Finding a crystal with a set effective hole mass among crystals that contain potassium

Among 8 crystals that contain potassium, one with an effective hole mass of 1.51 mₑ is sought. The tolerance is 0.05 mₑ. Candidates are calculated one after another with PBEsol in SIESTA.

For each candidate, the minimum direct gap is already known from previous calculations. The table collects these values.

| candidate | structure | minimum direct gap (eV) |
|---|---|---|
| K2PtI6 | P4/mnc | 0.696 |
| K2SnF4 | I4/mmm | 2.291 |
| KScZr2O6 | Amm2 | 3.699 |
| KLi4Ag3S4 | P-43m | 1.047 |
| KPbBr3 | cubic perovskite | 1.462 |
| KLaZr2O6 | Amm2 | 3.257 |
| K2WO4 | C2/m | 4.848 |
| K2PbF4 | I4/mmm | 3.486 |

Among crystals that contain potassium, a larger minimum direct gap mostly goes with a larger effective hole mass. The search uses this to pick candidates.

A first calculation for KPbBr3 yields an effective hole mass of 0.13 mₑ.

The value is below the target. The next candidate should have a larger minimum direct gap. K2PbF4 has 3.486 eV, and it gives 0.57 mₑ.

This is below the target. The next crystal is K2WO4, whose minimum direct gap of 4.848 eV is larger. It gives 2.92 mₑ.

The straight line through the last two results points to a minimum direct gap of about 4.031 eV. The next candidate is KScZr2O6, at 3.699 eV. Its value is 1.79 mₑ.

The minimum direct gap of the wanted crystal is expected between 3.486 eV and 3.699 eV. This follows from the results so far and the rule used in the search. No untried candidate falls between these values. The search closes after four runs. The nearest result is that of KScZr2O6, at 1.79 mₑ.